The task is to find the strain along [11-20] under uniaxial stress at which GeSnSe2 (R-3m) has a volume per atom of 24.91 Å³, to within 0.02 Å³. The volume per atom is calculated with r2SCAN in the unnamed plane-wave code. Keep in mind that the crystal can be computed at 0, +1.2, +2.4 and +3.6 % only.

We start at 0 %. The result is 24.66 Å³.

It is known that stretching a crystal usually gives it more volume. Since the value so far is too low, this points the search toward +2.4 %, and that setting gives 24.92 Å³.

That result is close enough to 24.91 Å³, and the search stops after two runs.

If we interpolate between the runs, exactly 24.91 Å³ corresponds to about +2.31 %.